**Searching crystals that contain niobium for a given density**

Problem: 13 crystals that contain niobium are candidates for a density of 8.78 g/cm³, within 0.30 g/cm³. We calculate them one by one with r2SCAN in GPAW. The mean atomic mass of each candidate is already known:

```json
[
  {"candidate": "Nb6AlIn", "structure": "Pm-3", "mean atomic mass (u)": 87.40},
  {"candidate": "TiNbAlC", "structure": "P6_3mc", "mean atomic mass (u)": 44.94},
  {"candidate": "BaNaTiNbO6", "structure": "F-43m", "mean atomic mass (u)": 39.71},
  {"candidate": "Ta2NbN3", "structure": "R32", "mean atomic mass (u)": 82.80},
  {"candidate": "TaNbW2", "structure": "Pmmm", "mean atomic mass (u)": 160.38},
  {"candidate": "Ti3Ta2NbC6", "structure": "P2/m", "mean atomic mass (u)": 55.87},
  {"candidate": "Ti3TaNbRu5", "structure": "Pm", "mean atomic mass (u)": 92.28},
  {"candidate": "TaNbWMoN4", "structure": "Pmm2", "mean atomic mass (u)": 76.21},
  {"candidate": "Nb2SnC", "structure": "P6_3/mmc", "mean atomic mass (u)": 79.13},
  {"candidate": "ScNbPb2O6", "structure": "P4/mmm", "mean atomic mass (u)": 64.83},
  {"candidate": "NbTe4", "structure": "P4/mcc", "mean atomic mass (u)": 120.66},
  {"candidate": "NbCo2", "structure": "cubic Laves", "mean atomic mass (u)": 70.26},
  {"candidate": "TaNbP2", "structure": "P-6m2", "mean atomic mass (u)": 83.95}
]
```

Guide: in earlier results for crystals that contain niobium, the density is mostly higher where the mean atomic mass is higher.

The first candidate is TiNbAlC, with a density of 5.27 g/cm³. Too low, so the next pick has a higher mean atomic mass: TaNbP2, 83.95 u, giving 8.75 g/cm³. The search ends here: this crystal is the one sought, after two runs.